### Which biaxial strain in the (001) plane gives YNiSb (half-Heusler) the volume per atom we want

At what biaxial strain in the (001) plane does the volume per atom of YNiSb (half-Heusler) come to 21.57 Å³ (within 0.08 Å³)? To find out, we ran PBEsol calculations in VASP. The available settings are 0, +1.2, +2.4 and +3.6 %, and no others can be run.

Our first run is at 0 %, with a result of 20.55 Å³. The value so far is too low. Since stretching a crystal usually gives it more volume, the next setting to try is +2.4 %, and it gives 21.33 Å³. A linear estimate from the last two runs gives about +3.1 %. The nearest setting we can use is +3.6 %, and it gives 21.73 Å³. Neither +2.4 % nor +3.6 % gets within the tolerance, even though the target of 21.57 Å³ lies between their results and no other setting sits between them. +3.6 % comes closest with 21.73 Å³. Drawing a straight line between the two results gives about +3.1 % for the target.

All runs mentioned so far are listed below in the order they were carried out.

| strain (%) | volume per atom (Å³) |
|---|---|
| 0 | 20.55 |
| 2.4 | 21.33 |
| 3.6 | 21.73 |